### Target minimum direct gap: a search among crystals of space group R3m

Target: a minimum direct gap of 2.282 eV, within 0.100 eV, among 9 crystals of space group R3m. Candidates are calculated sequentially with PBE in SIESTA 5.4.2. The geometries used here were obtained from an earlier relaxation with PBEsol. Below, the candidates are listed together with their mean atomic mass, which is known beforehand.

| candidate | mean atomic mass (u) |
|---|---|
| AlBiO3 | 56.8 |
| Zn3PbS4 | 66.4 |
| Cd3PbS4 | 84.1 |
| Si4Ge | 37.0 |
| BaSrPI | 95.7 |
| GaAlN2 | 31.2 |
| Hg3PbS4 | 117.2 |
| GaAlSb2 | 85.1 |
| Cd3HgTe3Se | 124.9 |

In earlier results for crystals of space group R3m, crystals whose mean atomic mass is higher mostly have a minimum direct gap that is smaller. This trend steers the search.

The first candidate is GaAlSb2, with a calculated minimum direct gap of 0.430 eV. As the value falls short of the target, a crystal with a lower mean atomic mass is chosen next. This is GaAlN2, at 31.2 u, and the result is 2.807 eV. A straight line through the last two results puts the target at a mean atomic mass of about 43.1 u. Of the remaining candidates, Si4Ge comes closest (37.0 u), and it gives 1.308 eV. The search ends here without a match. On the basis of the results so far and the rule guiding the search, the wanted crystal should have a mean atomic mass between 31.2 u and 37.0 u, but none of the candidates not yet calculated falls in that range. The closest result was that of GaAlN2, at 2.807 eV.